Target: a band gap of 0.83 eV for Ga2InN3 (R3), within 0.01 eV. The strain along [0001] under uniaxial stress is varied in PBEsol+D3 runs with SIESTA 5.4.2. The geometries used here were relaxed with r2SCAN beforehand. The only available settings are -0.8, 0, +0.8 and +1.6 %.

First run at 0 %: 0.88 eV.

Too high. One run gives no direction, so the second is at +0.8 %, giving 0.82 eV.

This is within tolerance of the target, so the search ends.